At what pressure is the lattice parameter a of KLaHf2O6 (Fm-3m) 8.036 Å, to within 0.008 Å? We find out with r2SCAN calculations in VASP. Runs are possible only at 0, 3, 6, 9 and 12 GPa.

At 6 GPa, the first result is 8.110 Å. The value so far is too high. Since pressure usually shortens the lattice parameters, the next run uses 9 GPa. It gives 8.073 Å. The last two runs, joined by a straight line, point to about 12.0 GPa. The next run, at 12 GPa, the nearest available setting, gives 8.038 Å. The result is close enough to the target of 8.036 Å. The search stops here.